Searching crystals that contain lithium for a given band gap

Among 15 crystals that contain lithium, one with a band gap of 5.3 eV is sought, within 0.2 eV. The band gap comes from HSE06 runs in the unnamed plane-wave code, one candidate after the other. Earlier calculations give the formation energy of each candidate:

```
candidate           formation energy (eV/atom)
LiPd2Sn (Heusler)                        −0.80
LiNi8 (I4/mmm)                           −0.04
Li3AlGa2O6 (P-31m)                       −2.23
LiInS2 (I-42d)                           −1.08
Li3VTe4 (P-43m)                          −0.73
LiTaSe3 (R3c)                            −0.88
Li2HgSiSe4 (Ama2)                        −0.83
LiAl2AgTe4 (I-4)                         −0.68
Sr2LiRuO6 (I4/m)                         −1.78
Li2ZnSiSe2S2 (C2)                        −1.04
LiAl3Ag2Te6 (P31m)                       −0.48
LiScO2 (R-3m)                            −2.99
LiTaO3 (R3c)                             −2.80
LiCoIrSi (F-43m)                         −0.55
Li2Al3AgTe6 (P31m)                       −0.60
```

Earlier results for crystals that contain lithium suggest that a higher formation energy usually comes with a smaller band gap. The search uses this. LiCoIrSi comes first. Its band gap is 0.0 eV. Below the target. LiTaO3 has a lower formation energy, −2.80 eV/atom, and gives 5.4 eV. The result lies within the tolerance, so this is the crystal being sought.